The aim is to find, among 10 crystals of space group P1, one whose transverse speed of sound is 3.69 km/s to within 0.07 km/s. Each candidate is calculated in turn with MACE-MPA-0, using MACE.

For every candidate, the mean atomic mass is known in advance. Here they are:

| candidate | mean atomic mass (u) |
|---|---|
| ZrSiGeSnO8 | 37 |
| AlInP6O18 | 24 |
| SiGe3Sn4N8 | 52 |
| Si3CO8 | 19 |
| Si22SnC | 31 |
| ZrTiV2O8 | 31 |
| HfW3Se8 | 113 |
| Li2In2SiGe3O12 | 34 |
| TaNb5O15 | 42 |
| Si14Ge4SnC | 41 |

In earlier results for crystals of space group P1, the ones whose mean atomic mass is higher mostly have a transverse speed of sound that is lower, so the mean atomic mass is a useful guide here.

The search begins with TaNb5O15. Its transverse speed of sound is 2.78 km/s. Below the target. Si3CO8 has a lower mean atomic mass, 19 u, and gives 3.69 km/s. That matches the target of 3.69 km/s, and the search ends after two runs.